We searched 10 films with (11-20) faces for one with an electron affinity of 3.525 eV, to within 0.050 eV. Candidates were calculated one after the other with WC in SIESTA 5.4.2. We did not relax the structures again. They had already been relaxed with PBEsol.

The table below gives the band gap for each candidate, as obtained in earlier calculations.

<table>
<tr><th>candidate</th><th>crystal structure</th><th>film</th><th>band gap (eV)</th></tr>
<tr><td>Si3Sn(11-20)</td><td>R3m</td><td>6.0 Å, H-capped</td><td>1.4</td></tr>
<tr><td>CdSnTe2(11-20)</td><td>R-3m</td><td>4.4 Å</td><td>0.8</td></tr>
<tr><td>LiTaO3(11-20)</td><td>R3c</td><td>10.3 Å</td><td>3.4</td></tr>
<tr><td>GeSn2Te2Se(11-20)</td><td>P3m1</td><td>8.5 Å</td><td>0.6</td></tr>
<tr><td>CdHgTeS(11-20)</td><td>P3m1</td><td>6.5 Å</td><td>1.7</td></tr>
<tr><td>CdSiN2(11-20)</td><td>R3m</td><td>4.7 Å</td><td>0.5</td></tr>
<tr><td>Ga3AlAs4(11-20)</td><td>P3m1</td><td>8.0 Å</td><td>1.5</td></tr>
<tr><td>MgCdTe2(11-20)</td><td>P3m1</td><td>4.6 Å</td><td>2.9</td></tr>
<tr><td>La2SO2(11-20)</td><td>P-3m1</td><td>6.0 Å</td><td>2.3</td></tr>
<tr><td>AlCuO2(11-20)</td><td>P6_3/mmc</td><td>5.7 Å</td><td>1.7</td></tr>
</table>

For films with (11-20) faces, earlier results indicate that the electron affinity is mostly smaller where the band gap is larger. The choice of candidates follows this trend.

We started with La2SO2(11-20), which gives 1.367 eV. Since the result is too low, we moved to a smaller band gap and calculated CdSiN2(11-20) (0.5 eV), obtaining 4.548 eV. The linear estimate based on the last two results is a band gap of about 1.1 eV. We therefore calculated Si3Sn(11-20), whose band gap of 1.4 eV is the closest among those left, and obtained 3.348 eV. This is too low, so the next candidate should have a smaller band gap. We chose CdSnTe2(11-20), with a band gap of 0.8 eV, which gives 4.028 eV. After four runs, the search was stopped without a match. Read together with the selection rule, the computed values point to a band gap between 0.8 eV and 1.4 eV, but none of the remaining candidates lies in that range. Of all results, that of Si3Sn(11-20) came closest, at 3.348 eV.